For Al2Ga2AsP3 (Pm), the pressure is varied until the lattice parameter b is 3.860 Å within 0.002 Å. All runs use PET-MAD-S 1.6 in UPET 0.3.1. The available settings are limited to 0, 0.5, 1, 1.5 and 2 GPa.

A first run at 1 GPa yields 3.876 Å. So far the result is too high, and because pressure usually shortens the lattice parameters, the search moves to 2 GPa: 3.860 Å. That is close enough to the target, so the search stops here.